Searching crystals of two elements for a target longitudinal speed of sound

The target is a longitudinal speed of sound of 5.66 km/s, within 0.10 km/s. The candidates are 14 crystals of two elements. Each is calculated in turn with PBEsol in the unnamed plane-wave code. The volumes per atom below are taken from earlier calculations, one per candidate.

| candidate | structure | volume per atom (Å³) |
|---|---|---|
| Nb8Sn | I4/mmm | 17.940 |
| PtBi | NiAs type | 22.622 |
| Al2Co | antifluorite | 14.673 |
| WMo | P4/nmm | 15.502 |
| InAs | zinc blende | 28.194 |
| InAu2 | I4/mmm | 18.759 |
| NbMo | CsCl type | 16.303 |
| Nb2Mo | I4/mmm | 16.678 |
| YS | rock salt | 20.346 |
| ThBi | CsCl type | 29.351 |
| PbSe | rock salt | 28.395 |
| WMo3 | Fm-3m | 15.420 |
| PdSn2 | fluorite | 22.297 |
| CeS | rock salt | 21.984 |

The choice rests on earlier results for crystals of two elements. There, a larger volume per atom mostly comes with a lower longitudinal speed of sound.

1. The search begins with InAs. It gives 4.04 km/s.
2. Too low. The next candidate needs a smaller volume per atom. We take CeS, at 21.984 Å³. The result is 5.15 km/s.
3. A straight line through the last two results puts the target at a volume per atom of about 19.131 Å³. Among those left, InAu2 comes nearest, at 18.759 Å³. It gives 3.03 km/s.
4. The value for InAu2 moved further from the target. The tendency with volume per atom does not hold here. The search proceeds. Since the last result is too low, the next candidate has a smaller volume per atom: Al2Co, at 14.673 Å³, giving 6.77 km/s.
5. The linear estimate from the last two results is a volume per atom of about 15.886 Å³. The closest remaining candidate is WMo, with 15.502 Å³. Its result is 5.71 km/s.

This matches the target of 5.66 km/s. The crystal sought is found after five runs.